In this example, the biaxial strain in the (010) plane is sought at which the mean nearest-neighbour distance of YSc2Ga3N6 (C2) reaches 2.131 Å, within 0.001 Å. The question is answered by calculations with PBEsol in VASP 6.6.1. The choice of settings is limited, since a run can be set up only at 0, +0.5, +1 and +1.5 %.

First, the calculation is run at 0 %, giving 2.125 Å.

The result obtained so far is too low. This can be corrected by using the fact that stretching a crystal usually moves its atoms apart. On that basis +1 % is chosen, giving 2.131 Å.

This is within the tolerance, so the search is complete.